## Selection by formation energy from crystals that contain lead

I ask which of 14 crystals that contain lead has a formation energy of -2.24 eV/atom, within 0.10 eV/atom, and calculate the formation energy for one candidate at a time with PBE in VASP 6.6.1. I list the volume per atom of each candidate as found in earlier calculations.

| candidate | structure | volume per atom (Å³) |
|---|---|---|
| Ge3PbTe4 | Cmmm | 29.2 |
| Cs2PbCl6 | Fm-3m | 35.3 |
| Ba4Hf5PbO15 | P4/mmm | 14.7 |
| Li4AlAu2Pb | R3m | 16.9 |
| Ba3Ti2PbO9 | Amm2 | 14.1 |
| BaTiSnPbO6 | Imm2 | 15.1 |
| Dy5NiPb3 | P6_3/mcm | 27.1 |
| SrMn4PbO6 | Cmmm | 14.9 |
| PbTe | zinc blende | 49.3 |
| Ge3PbSe4 | Pm-3m | 24.8 |
| HfZn2PbO6 | R3 | 12.4 |
| LaNbAlPbO6 | F-43m | 12.3 |
| BaZrNbPbO6 | P4mm | 14.4 |
| TiSnPb2O6 | P4/mmm | 13.3 |

In earlier results for crystals that contain lead, crystals with a larger volume per atom mostly had a higher formation energy. I rely on this when picking the next candidate.

1. A first calculation, for Ge3PbSe4, gives a formation energy of -0.24 eV/atom.
2. Too high. I therefore pick LaNbAlPbO6, whose volume per atom is smaller at 12.3 Å³, and obtain -2.57 eV/atom.
3. The linear estimate through the last two points is a volume per atom of 14.1 Å³. The nearest candidate still open is Ba3Ti2PbO9, with 14.1 Å³. The result is -2.63 eV/atom.
4. With Ba3Ti2PbO9 the value moved the wrong way, which shows that volume per atom is not the only factor. I carry on. Since the result lies below the target, I choose a candidate with a larger volume per atom. It is Li4AlAu2Pb (16.9 Å³), and the result is -0.47 eV/atom.
5. Drawing a straight line through the two latest results, I expect the target at a volume per atom of roughly 14.6 Å³. Among those left, Ba4Hf5PbO15, at 14.7 Å³, is nearest, and I obtain -3.24 eV/atom.
6. The result stays under the target, so the next candidate should have a larger volume per atom. For BaTiSnPbO6, with 15.1 Å³, I get -2.24 eV/atom.

The search is complete after six runs, since this is the crystal sought.